Using r2SCAN+rVV10 in VASP, we look for the biaxial strain in the (010) plane at which Nb2WMoS8 (Pmm2) has a mean nearest-neighbour distance of 2.451 Å, give or take 0.001 Å. Calculations are available only at the following settings: 0, +1, +2 and +3 %.

At +3 %, the first calculation gives 2.458 Å. The current value is too high. Since stretching a crystal usually moves its atoms apart, the next setting has to lie on the side that corrects this, which is +2 %. It gives 2.450 Å. This meets the target within the tolerance, and the search is complete after two runs.